## Search over biaxial strain in the (110) plane for a chosen volume per atom of La3Si2 (P4/mbm)

At which biaxial strain in the (110) plane does the volume per atom of La3Si2 (P4/mbm) come to 27.740 Å³, within 0.020 Å³? This was answered with SevenNet-0 calculations in SevenNet 0.13.0. Runs were possible only at -1.5, -1, -0.5 and 0 %.

The first run, at -0.5 %, gave 27.878 Å³.
The value so far was too high. Since stretching a crystal usually gives it more volume, the next run used -1 %, which gave 27.751 Å³.
This was within the tolerance, and the search for 27.740 Å³ ended after two runs.